**Screening crystals that contain tellurium for a chosen density**

We now ask which of 11 crystals that contain tellurium has a density of 8.5 g/cm³, within 0.1 g/cm³, calculating the density for one candidate at a time with LDA in VASP.

The table below lists the mean atomic mass of every candidate, which is known in advance.

```
candidate    structure  mean atomic mass (u)
HgTe          P6_3/mmc                   164
AsTe          P6_3/mmc                   101
PbTe         rock salt                   167
BeTe              Imm2                    68
NiTe2        CdI2 type                   105
PtTe2        CdI2 type                   150
NaScTe2         P4/mmm                    81
La3Te4           I-43d                   132
InTe            I4/mcm                   121
LaTe       zinc blende                   133
TiTe2         fluorite                   101
```

Earlier results for crystals that contain tellurium show that those with a higher mean atomic mass mostly have a higher density, and this guides our choice among the candidates.

Beginning with TiTe2, we find a density of 6.7 g/cm³. Since the value is too low, the search turns to a higher mean atomic mass, choosing LaTe (133 u). It gives 5.0 g/cm³. The rule of thumb fails for LaTe, whose result lies further from the target, and this reminds us that the mean atomic mass is not the only influence. We carry on with the search. As the last result is too low, we pick PbTe, whose mean atomic mass of 167 u is higher, and find 8.5 g/cm³. The result lies close enough to the target of 8.5 g/cm³, and this crystal is therefore the one sought.